Selection of a candidate from crystals that contain calcium on the basis of formation energy

This section describes a search among 13 crystals that contain calcium for a formation energy of −1.590 eV/atom (tolerance 0.090 eV/atom). Candidates were calculated sequentially with PBE in VASP. The mean nearest-neighbour distance of each candidate, as known from earlier calculations, is listed in the table below.

```
candidate    structure  mean nearest-neighbour distance (Å)
CaTi2PbSeO5       Amm2                               2.0432
Ca3Hg3AsP2       P-62m                               2.9570
Ca2NF            P-3m1                               2.4632
Ca4Nb2O9         P-3m1                               2.0877
CaLaSn        P6_3/mmc                               3.3167
CaFe2P2         I4/mmm                               2.3700
CaCd2PbO4       P4/mmm                               2.3232
CaZn2SnO4         C2/m                               2.1935
SrCaSi            Pnma                               3.1201
BaCaYTaO6        F-43m                               2.2177
CaTiSO2         P4/mmm                               2.2134
K2CaZrO4         F-43m                               2.4849
Ca3PbO           Pm-3m                               2.6406
```

Earlier results for crystals that contain calcium show that those with a larger mean nearest-neighbour distance mostly have a higher formation energy, and this trend was used to guide the choice of candidates.

The first calculation, for Ca4Nb2O9, yields a formation energy of −2.864 eV/atom. Being below the target, this result points to a larger mean nearest-neighbour distance. Ca3PbO, with 2.6406 Å, was therefore calculated next and gives −1.562 eV/atom. This crystal is therefore the one sought, and the search ends here.